Below, the share of Si replaced by Ge is varied for Si (diamond) until its density lies within 0.1 g/cm³ of 4.8 g/cm³. The calculations were done in Quantum ESPRESSO 7.5 with PBE. Results can be looked up for the settings 0, 37.5, 50, 87.5 and 100 %, but not for any intermediate setting.

The first run, at 100 %, gives 5.0 g/cm³. The first run was made at an extreme setting, and the result was above the target. Only one side of the range is left to try. With 87.5 % the value is 4.8 g/cm³. Since this is within the tolerance, the search is complete.